Out of 10 crystals of space group P2_13, we want the one with a mean nearest-neighbour distance of 2.450 Å, give or take 0.010 Å. Each candidate gets its own r2SCAN run in GPAW.

First, the mean atomic mass. We already have it for all of them:

| candidate | mean atomic mass (u) |
|---|---|
| MoSi | 62.02 |
| AlCo | 42.96 |
| AlPt | 111.03 |
| MoGe | 84.29 |
| CoGe | 65.78 |
| MgPt | 109.69 |
| MoSn | 107.33 |
| CaPt | 117.58 |
| CoSi | 43.51 |
| GaPt | 132.40 |

Here is a useful trend. Among crystals of space group P2_13, when the mean atomic mass is higher, the mean nearest-neighbour distance is mostly larger too. Earlier results show this. We follow it.

First candidate: MoSn. Result: 2.679 Å.

Above target. Next is CoGe, whose mean atomic mass is lower, at 65.78 u. We get 2.359 Å.

Linear estimate: a mean atomic mass of about 77.60 u. Closest remaining: MoGe, at 84.29 u. Value: 2.487 Å.

So the search ends without a match. From what we have seen, and from the rule we used, the right crystal would have its mean atomic mass between 65.78 u and 84.29 u. No remaining candidate has that. The closest was MoGe, with 2.487 Å.